The aim is to establish the biaxial strain in the (111) plane for which the minimum direct gap of CaF2 (fluorite) lies within 0.020 eV of 9.683 eV. To this end, runs at several settings were made with HSE06@PBE in GPAW. Structural relaxation preceded these calculations and was carried out with PBEsol. Only the settings -1, 0, +1 and +2 % are accessible to calculation.

The initial run is made at +1 %. It gives 9.713 eV. The result lies above the target. To establish which way to move, a second run is made at 0 %, yielding 9.790 eV. The last step was in the wrong direction. A run on the opposite side, at +2 %, gives 9.633 eV. The target of 9.683 eV lies between the results for the neighbouring settings +1 % and +2 %, but neither result is within the tolerance. The closer of the two is +1 %, with 9.713 eV. A straight line between the two results reaches the target at about +1.4 %.